At which biaxial strain in the (001) plane does the volume per atom of SnO2 (rutile) come to 11.835 Å³, within 0.030 Å³? We answer this with rigid-ion Morse calculations in LAMMPS 22 Jul 2025. The available settings are limited to -1.6, -0.8, 0, +0.8 and +1.6 %.

The first result, at 0 %, is 11.966 Å³. It is known that stretching a crystal usually gives it more volume. With the value too high, the next setting is −0.8 %, and it gives 11.837 Å³. This is close enough to the target, and the search ends after two runs.